At which pressure does the volume per atom of VCuI2F (P2/m) reach 21.25 Å³, within 0.10 Å³? This is answered with PBEsol calculations in the unnamed code. The available settings are limited to 0, 1.5, 3 and 6 GPa.

First run, at 3 GPa: 21.03 Å³. Pressure lowers the volume per atom. With the value too low, the next run uses 1.5 GPa and gives 21.66 Å³. The search stops with no accepted setting. The results for 1.5 GPa and 3 GPa, which are neighbouring settings, enclose the target of 21.25 Å³, but both miss the tolerance. 3 GPa gives the nearest value, 21.03 Å³. A linear estimate places the target near 2.5 GPa.